## Search among crystals that contain selenium for a given band gap

The aim is to find which of 13 crystals that contain selenium has a band gap of 3.2 eV, within 0.1 eV. The band gap is calculated for one candidate at a time with mBEEF in VASP. The calculations use geometries relaxed earlier with HSE06+D3. Known values of mean atomic mass for all candidates are listed here.

\begin{tabular}{lrr}
\hline
candidate & structure & mean atomic mass (u) \\
\hline
MgPSe3 & R-3 & 58.44 \\
InSe & P-6m2 & 96.90 \\
WMoSe4 & Pm & 99.28 \\
HfSe2 & CdI2 type & 112.14 \\
Mo4Se7S & R3m & 80.72 \\
MgAsSe3 & R-3 & 67.23 \\
InSe & P6\_3/mmc & 96.90 \\
Mg2AsPSe6 & R3 & 62.83 \\
H3SeC4 & P2\_1/c & 16.25 \\
WMoSe4 & Amm2 & 99.28 \\
WMoSe4 & P-6m2 & 99.28 \\
H2SeC4N & P2\_1/c & 17.88 \\
Se2C & Pnma & 56.65 \\
\hline
\end{tabular}

The candidates are crystals that contain selenium. For such crystals that contain selenium, earlier results link a higher mean atomic mass with a smaller band gap in most cases. The choice relies on this link.

The search starts with Se2C, which gives 2.7 eV. The result is too low, so the next candidate has a lower mean atomic mass: H2SeC4N, at 17.88 u. It gives 3.2 eV. The result matches the target of 3.2 eV within the tolerance, so this crystal is the one sought.